**Search among point defects in crystals that contain hafnium for a crystal with the wanted maximum gap near the Fermi level**

This search looks for a crystal with a maximum gap near the Fermi level of 3.6 eV, within 0.1 eV, among 13 point defects in crystals that contain hafnium. Each candidate in turn gets an r2SCAN+D3(BJ)-ATM calculation in the unnamed plane-wave code. The following table lists the distance to the site's neighbours for each candidate, taken from earlier calculations.

| candidate | crystal structure | defect | mean distance to neighbours (Å) |
|---|---|---|---|
| Hf3TiO8 | P-43m | Nb-doped, cell of 48 atoms | 1.97 |
| ZrHf2S6 | P-3m1 | Cl-doped, cell of 36 atoms | 2.68 |
| Zr3Hf3N4O6 | Cm | C-doped, cell of 32 atoms | 2.18 |
| HfO2 | Pbca | 12.5% Zr | 2.15 |
| HfSiO4 | I4_1/amd | 12.5% V | 2.11 |
| HfNb3O6 | R-3 | La-doped, cell of 40 atoms | 2.34 |
| HfSnS4 | P-3m1 | 25% Al | 2.45 |
| HfS3 | P2_1/m | Zr-doped, cell of 48 atoms | 2.64 |
| ThHf2O6 | P-31m | 16.7% N | 2.26 |
| HfW2O8 | P-3m1 | Mo-doped, cell of 33 atoms | 1.76 |
| HfS2 | CdI2 type | Ga-doped, cell of 27 atoms | 2.49 |
| ZrHf3Se3S5 | Cm | Sc-doped, cell of 24 atoms | 2.61 |
| HfTi2Pt4Sb4 | I-42m | Zr-doped, cell of 44 atoms | 2.70 |

For point defects in crystals that contain hafnium, earlier results indicate that the distance to the site's neighbours and the maximum gap near the Fermi level mostly move in opposite directions. The search therefore picks candidates by their distance to the site's neighbours.

First, we calculate Ga-doped HfS2 and obtain 1.0 eV. The result lies below the target. We move to a smaller distance to the site's neighbours and take Nb-doped Hf3TiO8 (1.97 Å), which yields 3.6 eV. With this result, the crystal matches the target, and the search finishes.